### Finding the biaxial strain in the (0001) plane at which SiO2 (P3_221) reaches a wanted minimum optical phonon frequency

This search targets a minimum optical phonon frequency of 98.0 cm⁻¹ (within 3.0 cm⁻¹) for SiO2 (P3_221), varying the biaxial strain in the (0001) plane. All runs use PBE in the unnamed code. Runs can be performed at 0, +1, +2 and +3 %, but not at any intermediate setting.

The first calculation, at 0 %, yields 112.7 cm⁻¹. The first run used an end setting of the range and gave a value that is too high, so only settings on one side remain. We therefore continue with +1 %, which gives 106.6 cm⁻¹.

A straight line through the last two runs reaches the target at about +2.4 %. The nearest available setting, +2 %, gives 98.6 cm⁻¹. This lies within the tolerance, which completes the search.